Task: find the share of Nb replaced by Ta at which the longitudinal speed of sound of NbP (I4_1md) reached 5.5 km/s, within 0.1 km/s. Calculations were run with PET-OMAD-S in UPET. Settings available for the runs: 0, 25, 50, 75 and 100 %. Nothing in between could be run.

First run at 50 %: 6.0 km/s.

Too high. With only one point the direction was not known, so a second run followed at 75 %, giving 5.7 km/s.

From a straight line through the last two points, the target lay at about 92 %. At 100 %, the nearest available setting, the result was 5.5 km/s.

The search ended here, since the result was inside the tolerance. Total: three runs.

The full list of runs, in order of execution, is given below.

| share replaced (%) | longitudinal speed of sound (km/s) |
|---|---|
| 50 | 6.0 |
| 75 | 5.7 |
| 100 | 5.5 |